For 9 crystals of three elements, the aim is to find one with a minimum direct gap of 0.7 eV (tolerance 0.1 eV). The minimum direct gap was obtained one candidate at a time, using rSCAN in VASP 6.6.1. The crystal structures had been relaxed beforehand with rev-vdW-DF2, a different method from the one used here.

Values of mean atomic mass are known in advance for all candidates and are shown below.

| candidate | structure | mean atomic mass (u) |
|---|---|---|
| GeBi2Te4 | R3m | 143.00 |
| AlBAs2 | Pmm2 | 46.91 |
| SnSb2Te4 | R-3m | 124.66 |
| GePbO2 | P4/nmm | 77.96 |
| ZnSnO2 | P4/nmm | 54.02 |
| Pb2SeS | R-3m | 131.36 |
| AlBN2 | Pmm2 | 16.45 |
| CdPbO2 | P4mm | 87.90 |
| Pb2SeS | Amm2 | 131.36 |

The choice was guided by a trend seen in earlier results for crystals of three elements: a higher mean atomic mass mostly comes with a smaller minimum direct gap.

A first calculation for AlBN2 yields 3.3 eV.

As the result is above the target, GeBi2Te4 was chosen next for its higher mean atomic mass (143.00 u). This gives 0.4 eV.

Too low a value is obtained, so the search moves to a lower mean atomic mass. Pb2SeS (R-3m), at 131.36 u, gives 0.7 eV.

The search therefore stops here, since this is the crystal that was sought.